### Selection of a crystal with a specified minimum direct gap from crystals of two elements

The question addressed was which of 13 crystals of two elements attains a minimum direct gap of 1.94 eV, within 0.10 eV. The minimum direct gap was calculated successively for single candidates, using PBEsol+D3 with GPAW. The calculations were based on structures relaxed in advance with r2SCAN.

The mean atomic mass was available for every candidate in advance and is tabulated below.

```
candidate        mean atomic mass (u)
GeO2 (P3_121)                   34.88
In2O3 (Pnma)                    55.53
SiO2 (C222_1)                   20.03
SnO2 (Fddd)                     50.24
SnO2 (P6_222)                   50.24
SnO2 (I4_1/amd)                 50.24
Zn3P2 (Ia-3)                    51.62
Ag2S (Pn-3m)                    82.60
SnO2 (P3_221)                   50.24
Li2S (Pn-3m)                    15.31
In2O3 (R-3c)                    55.53
SnC (P3m1)                      65.36
SiC (P6_3mc)                    20.05
```

Since, for crystals of two elements, a higher mean atomic mass has mostly been accompanied by a smaller minimum direct gap in earlier results, candidates are chosen with this in view. A first calculation for SiO2 gave 5.72 eV. A result above the target was obtained, so SnC was selected, having a higher mean atomic mass of 65.36 u. The calculation gave 0.80 eV. Since the last result was too low, a candidate with a lower mean atomic mass was taken. For SnO2 (Fddd) (50.24 u), 2.03 eV was obtained. This crystal is therefore the one that was sought, and the search is ended.